The aim is to find the share of Se replaced by Sb at which the lattice parameter c of MgHgSe2 (P3m1) equals 7.38 Å to within 0.02 Å. I use PBEsol calculations carried out with VASP. Calculations were feasible at 0, 5.56, 12.5 and 25 % and at no other setting.

At 0 %, the first calculation yields 6.92 Å. I began at an extreme of the setting range and obtained a value below the target. That left settings on one side only, and I continued with 12.5 %, which yielded 7.04 Å.

Moving on in the same direction to 25 %, since the last step fell short, I find 7.39 Å. This is close enough to 7.38 Å to meet the tolerance, and I stopped there. I estimate by interpolation between the runs that 7.38 Å exactly is reached at about 24.64 %.